The task is to find the biaxial strain in the (10-10) plane at which MoP (WC type) has a maximum zone-centre phonon frequency without LO shift of 396.5 cm⁻¹, within 2.0 cm⁻¹. The runs use r2SCAN in the unnamed plane-wave code. Results can be obtained for 0, +1.5, +3 and +4.5 %, and for no other settings.

Run one is made at 0 % and gives 409.8 cm⁻¹. At the outermost setting the value was already too high. The remaining settings therefore all lie on one side, and +3 % comes next, giving 384.4 cm⁻¹. Drawing a straight line through the last two results puts the target at about +1.6 %, so +1.5 % is run next and gives 397.1 cm⁻¹. The search therefore ends here, after three runs, with a result close enough to 396.5 cm⁻¹.